The target is a maximum zone-centre phonon frequency without LO shift of 254.8 cm⁻¹, with a tolerance of 20.0 cm⁻¹, and the candidates are 8 crystals that contain cadmium. Their maximum zone-centre phonon frequency without LO shift is calculated individually with PBEsol in VASP.

The following table lists the candidates together with the mean atomic mass of each, already known.

```
candidate	structure	mean atomic mass (u)
Ba2CdWO6	Fm-3m	66.7
MgCd2SeS2	I-4m2	65.4
Zn3Cd3SeS5	P3m1	64.4
Be5CdSe6	P3m1	52.6
CdMoSiO6	P312	36.9
AlCd2	I4/mmm	83.9
ZnCd2S3	P3m1	64.4
CdCuSb	half-Heusler	99.2
```

In earlier results for crystals that contain cadmium, the mean atomic mass and the maximum zone-centre phonon frequency without LO shift mostly move in opposite directions, a higher mean atomic mass corresponding to a lower maximum zone-centre phonon frequency without LO shift. This trend directs the search.

1. Starting with Be5CdSe6, one obtains 562.8 cm⁻¹.
2. Being above the target, the result points to a crystal with a higher mean atomic mass. For AlCd2, with 83.9 u, the calculation gives 266.5 cm⁻¹.

The crystal thus meets the target of 254.8 cm⁻¹, and no further candidate is examined.